For Ge2BiSb3Te8 (Cm), the lattice parameter a should reach 26.6666 Å, give or take 0.0300 Å. The setting varied is the pressure, and each run uses PET-OMat-S in UPET. Runs are available only at the following settings: 0, 1.5, 3 and 4.5 GPa.

At 0 GPa, the starting point, the result is 27.5783 Å. So far the result is too high. It is known that pressure usually shortens the lattice parameters, which points the search toward 3 GPa. That run gives 26.7411 Å. The last step went the right way but not far enough, so the next run goes further, to 4.5 GPa. It gives 26.6071 Å. The search ends without a match. Settings 3 GPa and 4.5 GPa are neighbours, and the target of 26.6666 Å falls between their results, yet both miss the tolerance. The nearer one is 4.5 GPa, which gives 26.6071 Å. Drawing a straight line between the two results puts 26.6666 Å at roughly 3.8 GPa.